The aim is to find, among 12 crystals that contain sulfur, a crystal whose band gap comes to 1.8 eV within 0.1 eV. The band gap of one candidate at a time is calculated with HSE06@PBE in GPAW. Structural relaxation was done in a separate, earlier step with PBE+D3(BJ), and the values here were computed on the resulting structures.

The table below gives the mean atomic mass of each candidate, which was already known before the search began.

| candidate | mean atomic mass (u) |
|---|---|
| GeSnS4 (P2/m) | 53.3 |
| Al4TeSe2S (P3) | 53.2 |
| AlGa2In3Se4S2 (Cm) | 74.2 |
| LaBiS2O (P4/nmm) | 85.6 |
| W3MoSe2S6 (Cm) | 83.1 |
| GeSnS4 (I4_1/a) | 53.3 |
| ZrHf2Se2S4 (C2/m) | 81.6 |
| HfPt2Se5S (Cm) | 110.6 |
| Bi4SeS5 (Pm) | 107.5 |
| Bi2S3 (R-3m) | 102.8 |
| WMoTe3S (Cm) | 115.8 |
| ZrS2 (P4_2/nmc) | 51.8 |

Among crystals that contain sulfur, earlier results indicate that a higher mean atomic mass mostly goes with a smaller band gap, so the search was steered by the mean atomic mass of each candidate. The search begins with GeSnS4 (P2/m), and the calculation gives 1.6 eV. That result is too low, so the next candidate is a crystal with a lower mean atomic mass: ZrS2, whose mean atomic mass is 51.8 u. It gives 1.9 eV. This crystal is the one that was looked for, and the search stopped here.